Among 12 films that contain aluminium, one with an ionisation energy of 6.9 eV (tolerance 0.1 eV) is sought. Each candidate is calculated in turn with LDA in SIESTA 5.4.2. Structures: relaxed with PBE before these calculations. From earlier calculations, the candidates have the following band gaps.

| candidate | crystal structure | film | band gap (eV) |
|---|---|---|---|
| Li2AlGaO4(010) | C2/m | 4.3 Å | 1.872 |
| MgAl2N2(11-20) | R-3m | 6.1 Å | 0.885 |
| AlGaTlP3(010) | Imm2 | 8.0 Å | 1.080 |
| Sc2AlN3(10-10) | P-3m1 | 10.8 Å | 0.897 |
| AlIn2SbAs2(100) | Imm2 | 6.5 Å | 0.331 |
| AlGa2SbAs2(010) | Cm | 6.3 Å | 0.229 |
| ScAlO3(11-20) | R3c | 10.2 Å | 3.764 |
| AlBN2(11-20) | R3m | 8.6 Å | 2.319 |
| AlInO3(100) | C2/m | 6.4 Å | 2.346 |
| Al5As2P3(11-20) | R3m | 7.9 Å | 1.232 |
| Al2PN(11-20) | P3m1 | 7.0 Å | 1.459 |
| AlGa2In2As5(11-20) | R3m | 6.3 Å | 0.450 |

For films that contain aluminium, earlier results link a larger band gap mostly to a higher ionisation energy. The next candidate is picked accordingly.

For AlGa2SbAs2(010), tried first, the ionisation energy comes out at 5.1 eV. The result is too low. AlBN2(11-20), with the larger band gap of 2.319 eV, follows and gives 5.3 eV. Too low. Next is ScAlO3(11-20), whose band gap is larger (3.764 eV). Result: 7.0 eV. ScAlO3(11-20) gives 7.0 eV and meets the target. Total: three runs.